Finding the pressure that gives BaS (rock salt) a chosen volume per atom

We want to find the pressure at which BaS (rock salt) has a volume per atom of 29.4 Å³, give or take 0.1 Å³. To find it, we run PBEsol+D3(BJ) calculations in GPAW. The available settings are limited to 0, 1.5, 3 and 6 GPa.

The first run, at 0 GPa, gives 30.9 Å³. Our current value is too high, and pressure lowers the volume per atom. The search therefore moves to 1.5 GPa, which gives 30.1 Å³. A straight line through the last two runs reaches the target at about 2.8 GPa. The nearest setting available is 3 GPa, which gives 29.3 Å³. The result falls within the tolerance, so the search is finished after three runs.

For reference, here are all of these runs again, in the order they were carried out.

```
pressure (GPa)  volume per atom (Å³)
0                               30.9
1.5                             30.1
3                               29.3
```